Which of the 11 crystals that contain tin reaches a minimum direct gap of 3.73 eV, within 0.10 eV? To answer this, PW91 calculations in VASP are run for one candidate at a time.

Listed below is the mean nearest-neighbour distance of every candidate, as obtained in earlier calculations.

| candidate | structure | mean nearest-neighbour distance (Å) |
|---|---|---|
| Si3Ge4Sn | P-4m2 | 2.473 |
| TiSnPb2O6 | Amm2 | 2.039 |
| SrCaSn2O6 | Fm-3m | 2.213 |
| BaSnO3 | cubic perovskite | 2.266 |
| MgSnB2O6 | R-3 | 1.531 |
| Y2TiSnO6 | R32 | 2.045 |
| Si3SnO8 | P2/m | 1.827 |
| SnPbB2O6 | R-3 | 1.576 |
| Ba2TiSnO6 | P4/mmm | 2.191 |
| Si2SnO6 | C2 | 1.668 |
| Cd2SnPb2S5 | R3m | 2.847 |

The choice draws on earlier results for crystals that contain tin: those with a larger mean nearest-neighbour distance mostly show a smaller minimum direct gap. Starting with Ba2TiSnO6, the calculation gives 1.96 eV. Since the result is below the target, the next candidate has a smaller mean nearest-neighbour distance. The choice is Si2SnO6 (1.668 Å), which gives 3.43 eV. From a linear estimate through the last two results, the target lies near a mean nearest-neighbour distance of 1.561 Å. The closest remaining candidate is SnPbB2O6, at 1.576 Å, which gives 3.69 eV. That value lies close enough to 3.73 eV, and this crystal ends the search after three runs.